Target formation energy among crystals of space group P-3m1

Goal: a formation energy of -1.37 eV/atom, within 0.05 eV/atom, among 9 crystals of space group P-3m1. One candidate per run, calculated with PBEsol in SIESTA. The mean nearest-neighbour distance of every candidate is known from earlier calculations and is listed below.

```
candidate,mean nearest-neighbour distance (Å)
Y2PTe2Se,2.8425
Cu2Pt3,2.4846
Co2NiSi6,2.2887
Zr3HfW2N6,2.2308
LiAg2,2.7336
Zr3HfCr2N6,2.1909
Zr3HfMo2N6,2.2325
KAu3Se2,2.6834
YSc2N3,2.2884
```

Among crystals of space group P-3m1, earlier results show that a larger mean nearest-neighbour distance mostly goes with a higher formation energy. This guides the choice of candidates. Run 1: KAu3Se2, giving -0.27 eV/atom. This is too high, so the next candidate has a smaller mean nearest-neighbour distance: Co2NiSi6, with 2.2887 Å. It gives -0.54 eV/atom. Next, with a smaller mean nearest-neighbour distance: Zr3HfCr2N6 (2.1909 Å), giving -1.43 eV/atom. The linear estimate from the last two results is a mean nearest-neighbour distance of about 2.1975 Å. The closest candidate left is Zr3HfW2N6, at 2.2308 Å, which gives -1.38 eV/atom. The crystal therefore meets the target -1.37 eV/atom, which completes the search.